For B5As3N2 (Imm2), we search for the pressure that brings the density to 5.00 g/cm³, allowing a deviation of 0.02 g/cm³. All runs use PET-OMat-S in UPET. Only the following settings are available for runs: 0, 4, 8, 12 and 16 GPa.

At 0 GPa, the starting point, the result is 4.90 g/cm³. Because pressure raises the density, a result that is too low points toward 8 GPa. Running at 8 GPa, we obtain 5.11 g/cm³. A straight line through the last two runs reaches the target at about 3.8 GPa. The nearest available setting is 4 GPa, which gives 5.01 g/cm³. The value falls within the tolerance, so no further runs are needed. In all, the search took three runs.